Which of 10 crystals of space group P3m1 has a band gap of 0.723 eV, within 0.060 eV? I calculated the band gap with LDA in CP2K, one candidate at a time. The table below gives the known mean atomic mass of every candidate.

\begin{tabular}{lr}
\hline
candidate & mean atomic mass (u) \\
\hline
YAl2N3 & 30.8 \\
GaIn5N6 & 60.7 \\
CuHgTeS & 105.9 \\
AlGa4InN6 & 42.1 \\
ScGaIn2N4 & 50.0 \\
Ga2InBi2P & 117.2 \\
AlGa2P3 & 43.2 \\
Mg3HgSe2S2 & 61.9 \\
AlIn2Bi3 & 147.3 \\
CuSbS2 & 62.4 \\
\hline
\end{tabular}

For crystals of space group P3m1, earlier results indicate that a higher mean atomic mass mostly goes with a smaller value of band gap, and I chose the candidates with this in mind.

I started with YAl2N3, which gives 2.300 eV.

That is too high, so I turned next to a crystal with a higher mean atomic mass: CuHgTeS, whose mean atomic mass is 105.9 u. It gives 0.000 eV.

Too low, so I looked for a lower mean atomic mass and took CuSbS2 (62.4 u). The result is 0.000 eV.

The result lies below the target, so the next candidate was AlGa4InN6, with a lower mean atomic mass of 42.1 u. Its result is 0.954 eV.

A straight line through the last two results puts the target at a mean atomic mass of about 47.0 u. Of the remaining candidates, ScGaIn2N4 comes nearest, at 50.0 u. It gives 0.710 eV.

This is the crystal sought, with a value that matches 0.723 eV within the tolerance.